# Which of the bismuth-doped crystals has the wanted substitution energy

The aim is to find, among 14 bismuth-doped crystals, one with a substitution energy of 7.9 eV, within 0.3 eV. Candidates are calculated one by one with MACE-MPA-0 in MACE 0.3.16.

Each candidate's distance to the site's neighbours is already known from earlier calculations, as listed below.

```
candidate	crystal structure	defect	mean distance to neighbours (Å)
SiGe2	Imma	Bi-doped, cell of 30 atoms	2.679
HgTe	P3_221	Bi-doped, cell of 24 atoms	3.084
SiGe5N8	R-3m	Bi-doped, cell of 28 atoms	2.142
Ru4Si3Ge	R3	Bi-doped, cell of 32 atoms	2.866
CdAs2	I4_122	Bi-doped, cell of 24 atoms	2.888
Nb2VCN2	P-6m2	Bi-doped, cell of 24 atoms	2.343
Ga2TeS2	I4_1md	Bi-doped, cell of 40 atoms	2.754
OsSe2	Pa-3	Bi-doped, cell of 24 atoms	2.643
Zr2SiGeO8	I-4	Bi-doped, cell of 24 atoms	2.367
TiSi	Pnma	Bi-doped, cell of 32 atoms	2.745
Li3Zn	Fm-3m	Bi-doped, cell of 32 atoms	2.895
Si5Sn	I-4m2	Bi-doped, cell of 30 atoms	2.679
Hf2SiSnO8	I-4m2	Bi-doped, cell of 24 atoms	2.202
TaNbN2	P-6m2	Bi-doped, cell of 48 atoms	2.387
```

The choice is guided by earlier results for bismuth-doped crystals: where the distance to the site's neighbours is larger, the substitution energy is mostly lower. Bi-doped SiGe2 comes first. Its substitution energy is 1.1 eV. That is too low, so the next candidate has a smaller distance to the site's neighbours: Bi-doped Hf2SiSnO8, at 2.202 Å. It gives 7.9 eV. Bi-doped Hf2SiSnO8 meets the target with 7.9 eV, after two runs.